The question here is simple: which pressure gives CaS (rock salt) a Grüneisen parameter of 1.423, to within 0.006? We answer it step by step with PBEsol calculations in VASP. Runs are possible at 0, 1, 2, 3 and 4 GPa, and at no other settings in between or beyond these.

Our first calculation is at 2 GPa. The result is 1.395.
Since the result is too low and one point tells us nothing about the direction, we add a run at 4 GPa. This gives 1.344.
If we draw a straight line through the last two results, it meets the target at roughly 0.9 GPa. We therefore run at 1 GPa, the closest available setting, and get 1.424.
This lies within the tolerance, so the search is finished after three runs.